To find out which pressure brought the mean nearest-neighbour distance of ZrCo6Si3Ge3 (P-6m2) to 2.3711 Å (within 0.0010 Å), I did a series of calculations in UPET with PET-OMAD-S. I was limited to runs at 0, 1.5, 3 and 6 GPa, so no intermediate settings were tried.

The first run, at 0 GPa, gave 2.3762 Å.
The result so far was too high, and pressure usually brings the atoms closer together. That pointed to 1.5 GPa as the next setting, which gave 2.3710 Å.
The result was within the tolerance, which ended the search after two runs.
By interpolation between the runs, the value of exactly 2.3711 Å corresponded to roughly 1.47 GPa.